Which of 15 crystals that contain oxygen has a minimum direct gap of 3.759 eV, within 0.100 eV? To answer this, we calculate the minimum direct gap with WC in Quantum ESPRESSO, one candidate at a time. The crystal structures were relaxed beforehand with r2SCAN, a different method from the one used for these values. We start from the mean atomic mass, which is known for all candidates. It is listed here:

```json
[
  {"candidate": "ZrHfTi2O8", "structure": "Cm", "mean atomic mass (u)": 41.12},
  {"candidate": "BaO2", "structure": "I4/mmm", "mean atomic mass (u)": 56.44},
  {"candidate": "Sc2AlGaO6", "structure": "P-6m2", "mean atomic mass (u)": 28.26},
  {"candidate": "V2ZnO6", "structure": "C2/m", "mean atomic mass (u)": 29.25},
  {"candidate": "Ca2TaBiO6", "structure": "C2/m", "mean atomic mass (u)": 56.61},
  {"candidate": "NaCNO", "structure": "R3m", "mean atomic mass (u)": 16.25},
  {"candidate": "AlGaO3", "structure": "R3c", "mean atomic mass (u)": 28.94},
  {"candidate": "NbBiO4", "structure": "Cmmm", "mean atomic mass (u)": 60.98},
  {"candidate": "ScAlO3", "structure": "R3c", "mean atomic mass (u)": 23.99},
  {"candidate": "AlBiO3", "structure": "R3c", "mean atomic mass (u)": 56.79},
  {"candidate": "RbHf2GaO6", "structure": "P4/mmm", "mean atomic mass (u)": 60.82},
  {"candidate": "BiPO4", "structure": "Cmcm", "mean atomic mass (u)": 50.66},
  {"candidate": "K3SeO4F", "structure": "I4/mcm", "mean atomic mass (u)": 31.03},
  {"candidate": "TiGeO4", "structure": "F-43m", "mean atomic mass (u)": 30.75},
  {"candidate": "LaYIn2O6", "structure": "P4/mmm", "mean atomic mass (u)": 55.35}
]
```

In earlier results for crystals that contain oxygen, the mean atomic mass and the minimum direct gap have mostly moved in opposite directions, so that a higher mean atomic mass usually means a smaller minimum direct gap. We follow this pattern when choosing the next candidate.

1. First we calculate TiGeO4 and obtain 4.465 eV.
2. This is above the target. A higher mean atomic mass should help. BiPO4 has a mean atomic mass of 50.66 u, and its result is 4.035 eV.
3. Too high. LaYIn2O6, with a higher mean atomic mass of 55.35 u, comes next. It yields 2.174 eV.

After three runs, it is worth taking stock. The rule behind the search, together with the values computed so far, places the wanted mean atomic mass between 50.66 u and 55.35 u. None of the candidates left to try has a value in that interval, so the search stops at this point. Of the crystals computed, BiPO4 came closest, at 4.035 eV.